Among 11 crystals that contain lithium, we seek an effective hole mass of 0.788 mₑ, within 0.090 mₑ. Each trial is one PBEsol calculation in CP2K 2026.2. From earlier calculations, the candidates have the following values of band gap.

| candidate | structure | band gap (eV) |
|---|---|---|
| NaLiIn2Te4 | I422 | 0.4 |
| KLiTa2O6 | R32 | 2.5 |
| KLiTa2O6 | C2 | 4.4 |
| SrLi2Ta2O7 | I4/mmm | 2.1 |
| SrLi2Nb2O7 | I4/mmm | 1.5 |
| Li2MnSnS4 | Pc | 1.0 |
| LiScO2 | P4_12_12 | 4.2 |
| KLi2Sb | Heusler | 1.3 |
| LiO | P6_3/mmc | 2.0 |
| RbLiGe2 | Imm2 | 0.4 |
| KLiSn4Cl10 | I422 | 2.7 |

Use the trend found earlier for crystals that contain lithium: a larger band gap mostly means a larger effective hole mass.

Candidate 1 is SrLi2Nb2O7, which gives 1.577 mₑ.

This is too high, so a crystal with a smaller band gap comes next: NaLiIn2Te4, with a band gap of 0.4 eV. It gives 0.424 mₑ.

This is too low, so a crystal with a larger band gap comes next: Li2MnSnS4, with a band gap of 1.0 eV. It gives 0.822 mₑ.

This is the one looked for. It agrees with 0.788 mₑ within the tolerance.